Finding the biaxial strain in the (0001) plane that gives GaInSbAs (P3m1) the in-plane stress we want

We want to find the biaxial strain in the (0001) plane at which GaInSbAs (P3m1) has an in-plane stress of -0.936 GPa, give or take 0.100 GPa. To get there, we run PET-MAD-S 1.6 in UPET. The runs are limited to -1, -0.5, +0.5 and +1 %, with nothing in between.

At +1 %, the result is 0.954 GPa. The value so far is too high, and we know that more stretching needs more tensile stress. That points us to -0.5 %, which gives -0.491 GPa.

If you draw a straight line through the last two points, it reaches the target near -0.96 %. So we go to -1 %, the closest available, and get -0.999 GPa. This is close enough to -0.936 GPa, within the tolerance, so the search is done after three runs.